Calculations with PET-OMAD-S in UPET are used to find at which biaxial strain in the (001) plane the volume per atom of Si3Ge3N8 (Pm) comes to 11.574 Å³, within 0.020 Å³. The choice of setting is limited to -1.6, -0.8, 0, +0.8 and +1.6 %.

A first calculation at -0.8 % yields 11.294 Å³. The current result is too low. It is known that stretching a crystal usually gives it more volume. This points to +0.8 %, which gives 11.513 Å³.

A straight line through the last two runs reaches the target at about +1.25 %. The nearest available setting is +1.6 %. It gives 11.621 Å³. The results for +0.8 % and +1.6 % lie on either side of 11.574 Å³. The two settings are neighbours, and both results miss the tolerance. +1.6 % is the closest, with 11.621 Å³. A straight line between the results reaches the target at roughly +1.25 %.